### Crystals of space group Immm screened by minimum direct gap

We seek, among 9 crystals of space group Immm, one whose minimum direct gap is 1.871 eV within 0.070 eV, calculating the minimum direct gap of one candidate at a time with r2SCAN in GPAW. For each candidate, the formation energy is already available from earlier calculations:

| candidate | formation energy (eV/atom) |
|---|---|
| Hf3SiO8 | -3.41 |
| Y2TaNbO8 | -3.37 |
| MgPb2TeSe2 | -0.79 |
| HgPb2S3 | -0.48 |
| GaSnCl5 | -1.09 |
| Zr3SiO8 | -3.37 |
| ZnPb2S3 | -0.62 |
| CdPb2S3 | -0.68 |
| ZrHf2O6 | -3.72 |

Earlier results for crystals of space group Immm show that those with a higher formation energy mostly have a smaller minimum direct gap. This guides the choice among the candidates.

1. For HgPb2S3, the first candidate, the minimum direct gap is 1.290 eV.
2. Below the target, so the choice moves to a lower formation energy. GaSnCl5 (-1.09 eV/atom) gives 2.477 eV.
3. Estimate (straight line, last two results): formation energy of -0.78 eV/atom. Remaining candidate closest to it: MgPb2TeSe2, -0.79 eV/atom. Result: 1.632 eV.

No crystal found. The formation energy sought lies between -1.09 eV/atom and -0.79 eV/atom, as follows from the results so far and the rule guiding the search. None of the remaining untried candidates has a formation energy there. Closest value: 1.632 eV, for MgPb2TeSe2.